This section seeks the number of layers that brings the ionisation energy of MoS2 (P6_3/mmc) to 5.28 eV, within 0.03 eV. The calculations are done with PBE in Quantum ESPRESSO 7.5. The crystal structures had been relaxed beforehand with PBE+D3(BJ). Only the settings 1, 2, 3 and 5 layers were available for the runs.

A first run is made at 1 layer and gives 5.91 eV. A value that is too high at an end of the range leaves just one direction to go. So the search moves to 2 layers. This run gives 5.43 eV. Still short of the target after a step in the right direction, the search goes on to 5 layers. The result is 5.23 eV. With the target bracketed by the runs at 2 layers and 5 layers, the setting 3 layers in between is chosen next. The result is 5.30 eV. The search is complete after four runs, since 3 layers gives 5.30 eV, which meets the target.

In the table below, the runs described above appear in the order in which they were carried out.

```
layers,ionisation energy (eV)
1,5.91
2,5.43
5,5.23
3,5.30
```